## Locating a wanted minimum direct gap among crystals that contain barium

The task is to find which of 14 crystals that contain barium has a minimum direct gap of 2.149 eV, to within 0.100 eV. Calculations with r2SCAN in VASP give the minimum direct gap of one candidate at a time. Previous calculations fix the volume per atom of every candidate. The table below gathers these results.

```
candidate                  volume per atom (Å³)
Ba2ScNbS6 (Fm-3m)                         24.20
BaSrP2O6 (Cm)                             15.58
BaSnF6 (R-3m)                             15.09
Ba2SrTi3O9 (Amm2)                         12.64
Ba2NF (P-3m1)                             22.17
BaPdTe (I4_1md)                           29.59
Ba2YNbO6 (Fm-3m)                          15.13
BaSrZrTiO6 (P4mm)                         13.52
Ba2SrTi3O9 (Cmmm)                         12.51
BaSrZr2O6 (Cmmm)                          14.50
BaSrTiPbO6 (Pmm2)                         14.13
BaCdPF (P4/nmm)                           22.50
Ba2AuSb (Heusler)                         35.29
BaSiO3 (cubic perovskite)                 10.90
```

The search draws on a trend among crystals that contain barium: in earlier results, those with a larger volume per atom mostly show a smaller minimum direct gap.

The first candidate is BaSiO3, and its minimum direct gap is 2.273 eV.

To bring the result down, the next candidate is Ba2SrTi3O9 (Cmmm), whose volume per atom of 12.51 Å³ is larger. It gives 2.356 eV.

Against expectation, Ba2SrTi3O9 (Cmmm) lands further from the target. The volume per atom alone does not govern the result, so we keep searching. Since the value is too high, the search moves to BaSrZrTiO6, whose volume per atom is larger at 13.52 Å³. Its result is 2.603 eV.

The result for BaSrZrTiO6 runs against the rule of thumb and moves away from the target. Since the volume per atom is not the whole story, the search carries on. Since the value is too high, the search moves to BaSrP2O6, whose volume per atom is larger at 15.58 Å³. Its result is 1.089 eV.

A linear estimate calls for a volume per atom of about 14.14 Å³. The nearest candidate still untried is BaSrTiPbO6, at 14.13 Å³, and its result is 2.164 eV.

This crystal fits the target of 2.149 eV, and the search concludes after five runs in total.